GaP (R-3m): setting volume per atom by biaxial strain in the (11-20) plane

Goal: find the biaxial strain in the (11-20) plane at which the volume per atom of GaP (R-3m) reaches 20.36 Å³, within 0.05 Å³. Calculations with AM05 in SIESTA 5.4.2. The grid of settings is fixed at -1, 0, +1 and +2 %, so every run has to use one of these.

Run 1: 0 %, result 20.66 Å³. As stretching a crystal usually gives it more volume, a value that is too high calls for a step toward -1 %. That run gives 20.35 Å³. That meets the target of 20.36 Å³ within tolerance. Search closed after two runs.